The question is which of 9 crystals that contain nitrogen has a refractive index at 589 nm with excitons of 2.097, within 0.030. The refractive index at 589 nm with excitons is calculated with HSE06+BSE in VASP, one candidate at a time. The crystal structures had been relaxed with HSE06 before these calculations.

The candidates and their known mean atomic masses are as follows.

```
candidate          mean atomic mass (u)
GaB3N4 (P-43m)                    19.77
AlN (P4_2/mnm)                    20.49
ScAlN2 (Cmmm)                     24.99
Ge3N4 (P6_3/m)                    39.13
ScAlN2 (P-4m2)                    24.99
Si3N4 (P31c)                      20.04
AlN (zinc blende)                 20.49
SiC2N4 (Pn-3m)                    15.45
MgCN2 (I-42d)                     16.08
```

Earlier results for crystals that contain nitrogen point to a rule that holds for most of them: a higher mean atomic mass goes with a higher refractive index at 589 nm with excitons. The candidates were picked on that basis.

First candidate: ScAlN2 (P-4m2), giving 2.468. Above the target. SiC2N4 has a lower mean atomic mass, 15.45 u, and gives 1.736. The linear estimate from the last two results is a mean atomic mass of about 20.15 u. The closest remaining candidate is Si3N4, at 20.04 u, giving 2.096. This is the crystal I was looking for, so the search ends here.